Runs with PBEsol in VASP determine at which share of Ni replaced by Co the density of states near the Fermi level of Ni3Cu (R-3m) comes to 1.275 states/eV per atom, within 0.010 states/eV per atom. Calculations can be run at 0, 16.7, 66.7, 83.3 and 100 % only.

First run at 83.3 %: 1.036 states/eV per atom.

The result lies below the target, and a single run gives no direction. The run at 100 % gives 0.996 states/eV per atom.

Wrong direction. The next run, at 66.7 % on the other side, gives 1.081 states/eV per atom.

Right direction, too short a step. The next run, at 0 %, gives 1.281 states/eV per atom.

This is within the tolerance. The search is complete after four runs.